## The density of PdH (rock salt) as a function of biaxial strain in the (001) plane

Using VASP 6.6.1 with PBEsol, we search for the biaxial strain in the (001) plane giving PdH (rock salt) a density of 10.612 g/cm³, within 0.006 g/cm³. Only the settings -0.8, 0, +0.8 and +1.6 % are available for runs.

First, at 0 %: 10.569 g/cm³.

Next comes -0.8 %, chosen because stretching a crystal usually lowers its density and the value so far is too low. This run gives 10.608 g/cm³.

That is close enough to the target of 10.612 g/cm³, and the search stops here.